The question is which biaxial strain in the (001) plane brings the volume per atom of Ta3Nb4Ru7 (P4mm) to 16.22 Å³, within 0.02 Å³. Calculations with PET-OMat-S in UPET 0.3.1 answer it. The set of possible settings is limited to 0, +0.75, +1.5 and +2.25 %.

First setting: 0 %. Result: 16.18 Å³. The value so far is too low. It is known that stretching a crystal usually gives it more volume. This points to +0.75 %. The run there gave 16.27 Å³. The search finds no suitable setting. 0 % and +0.75 % are adjacent, and 16.22 Å³ lies between their results. Both miss the tolerance. The best of the two is 0 %, at 16.18 Å³. A linear estimate places the target at about +0.33 %.